# Which of the crystals of space group P-3m1 has the mean nearest-neighbour distance we are after?

Using HSE06+D3 in VASP, we look for a crystal with a mean nearest-neighbour distance of 2.9650 Å, within 0.0200 Å, among 14 crystals of space group P-3m1. The candidates are calculated one by one.

Each candidate comes with a known mean atomic mass, shown in this table.

| candidate | mean atomic mass (u) |
|---|---|
| Zr2Se3S | 75.24 |
| HfTiS4 | 59.10 |
| Sb2Se3 | 96.09 |
| Bi4Sb2Se3 | 146.26 |
| Sb2Te3 | 125.26 |
| Pt3SnS8 | 80.04 |
| In2TeSe | 109.05 |
| ZrHf3S8 | 73.60 |
| Mg2Al2Te2S3 | 50.44 |
| Bi4P2Se3 | 126.09 |
| Bi4As2Se3 | 135.85 |
| Si2SeS3 | 38.55 |
| WSeS | 98.29 |
| Mg2In2Te2S3 | 69.96 |

Earlier results tell us something useful here: among crystals of space group P-3m1, the mean nearest-neighbour distance is mostly larger when the mean atomic mass is higher. The choice of candidates follows this trend.

1. We start with WSeS. Its mean nearest-neighbour distance is 2.4343 Å.
2. Too low. Next is Bi4Sb2Se3, whose mean atomic mass is higher, at 146.26 u. Its result is 2.9567 Å.

At 2.9567 Å, the result for Bi4Sb2Se3 meets the target of 2.9650 Å. In total, two runs were made.